Target: a density of 8.762 g/cm³ for Mn2CoNiGe2 (P-6m2), within 0.009 g/cm³. Setting varied: biaxial strain in the (0001) plane. Method: PBEsol in VASP. Values are available at -1.5, -1, -0.5 and 0 %. Other settings have no entries.

First run: at 0 %, 8.695 g/cm³.
The last value was too low. It is known that stretching a crystal usually lowers its density. The next run therefore uses -1 %, and the result is 8.816 g/cm³.
A linear estimate places the target at about -0.55 %. So the next run is at -0.5 %, which gives 8.756 g/cm³.
That is within the tolerance. In total the search took three runs.